Adjusting share of Te replaced by Sb to reach a chosen film height in MoTe2 (sheet)

Which share of Te replaced by Sb brings the film height of MoTe2 (sheet) to 3.612 Å, within 0.010 Å? Calculations with PBE, done in GPAW 26.7.0, settle this. Runs are possible only at 0, 4.17, 7.14 and 12.5 %.

At 4.17 %, the first run gives 3.775 Å. Too high. With one run, the way to go is unclear. The second run, at 0 %, gives 3.612 Å. The result is close enough to the target. No further run is needed.